The task is to find, among 15 films with (100) faces, one with an electron affinity of 4.95 eV within 0.10 eV. Candidates are calculated one by one with LAK in VASP 6.6.1. All structures come from an earlier relaxation with PBEsol. Each candidate's band gap, as found in earlier calculations, appears in the table below.

```json
[
  {"candidate": "Mg5ZnO6(100)", "crystal structure": "–", "film": "13 Å, Mg at the surface", "band gap (eV)": 3.8},
  {"candidate": "Al2Ga2P3Cl3(100)", "crystal structure": "–", "film": "10 Å, P at the surface", "band gap (eV)": 1.9},
  {"candidate": "ScInO3(100)", "crystal structure": "C2/m", "film": "11.5 Å", "band gap (eV)": 2.6},
  {"candidate": "AlIn2P3(100)", "crystal structure": "I-4m2", "film": "8.1 Å", "band gap (eV)": 1.8},
  {"candidate": "GaInS2(100)", "crystal structure": "Pmn2_1", "film": "7.6 Å", "band gap (eV)": 1.7},
  {"candidate": "GaInAs2(100)", "crystal structure": "Pmn2_1", "film": "6.2 Å", "band gap (eV)": 0.8},
  {"candidate": "AlIn2Sb3(100)", "crystal structure": "I-4m2", "film": "9.1 Å", "band gap (eV)": 1.0},
  {"candidate": "Li3ICl2(100)", "crystal structure": "I4/mmm", "film": "11.6 Å", "band gap (eV)": 3.7},
  {"candidate": "HfWO4(100)", "crystal structure": "P2_1", "film": "9.8 Å", "band gap (eV)": 0.5},
  {"candidate": "Zn5TeSeS3(100)", "crystal structure": "Imm2", "film": "7.9 Å", "band gap (eV)": 2.1},
  {"candidate": "In3Sb2As(100)", "crystal structure": "I-4m2", "film": "4.5 Å", "band gap (eV)": 1.2},
  {"candidate": "Al3Sb2P(100)", "crystal structure": "Imm2", "film": "6.3 Å", "band gap (eV)": 0.4},
  {"candidate": "LaCuSeO(100)", "crystal structure": "P4/nmm", "film": "4.0 Å", "band gap (eV)": 1.3},
  {"candidate": "BaPbH2Cl2(100)", "crystal structure": "–", "film": "9 Å, Pb at the surface", "band gap (eV)": 2.6},
  {"candidate": "ZrHfO4(100)", "crystal structure": "P2_1", "film": "10.1 Å", "band gap (eV)": 3.9}
]
```

The search is guided by a trend seen in earlier results for films with (100) faces: where the band gap is larger, the electron affinity is mostly smaller.

First comes In3Sb2As(100). Its electron affinity is 3.73 eV.

To raise the result, a crystal with a smaller band gap is taken: Al3Sb2P(100) (0.4 eV). Its result is 4.97 eV.

This crystal meets the target of 4.95 eV within the tolerance and is the one that was looked for.